Among 8 crystals of space group P4/mmm that contain gallium, a Fermi velocity of 6.6 ×10⁵ m/s, within 0.2 ×10⁵ m/s, is sought. Each candidate is calculated in turn with r2SCAN in GPAW 26.7.0. All calculations used structures relaxed earlier with PBE. The following table gives the known mean atomic mass of each candidate.

```
candidate,mean atomic mass (u)
Ga2Pt,111.51
GaTlSeS,96.28
Ga2Co,66.13
Ti2AlGa,48.11
AlGaCo2,53.64
GaSb,95.74
TiZnGa2,63.17
TiGa,58.80
```

Within crystals of space group P4/mmm that contain gallium, earlier results show mean atomic mass and Fermi velocity mostly rising together, a higher mean atomic mass with a higher Fermi velocity. This guides the search.

For AlGaCo2, the first candidate, the Fermi velocity is 2.5 ×10⁵ m/s.

The result lies below the target, so GaSb is tried next, as its mean atomic mass is higher (95.74 u). It gives 10.7 ×10⁵ m/s.

Following a linear estimate, the target should lie at a mean atomic mass of about 74.69 u. No remaining crystal is closer to this than Ga2Co, at 66.13 u. Its result is 6.1 ×10⁵ m/s.

The search ended without a match. From the results and the search rule, the wanted crystal should have a mean atomic mass between 66.13 u and 95.74 u, but no untried candidate falls in that range. The closest result was that of Ga2Co, at 6.1 ×10⁵ m/s.